For RbI (rock salt), I searched for the pressure that brings the density to 3.89 g/cm³ ± 0.04 g/cm³. All runs used PBEsol in VASP 6.6.1. My runs are restricted to a fixed set of settings, namely 0, 1, 2 and 4 GPa.

At 4 GPa, the first result was 4.48 g/cm³.

The value so far is too high. Since pressure raises the density, I moved to 2 GPa, which gave 4.13 g/cm³.

From a straight line through the last two runs I expected the target near 0.6 GPa. The run at 1 GPa, the nearest setting, gave 3.91 g/cm³.

The result lies within the tolerance of the target, so no further runs are needed.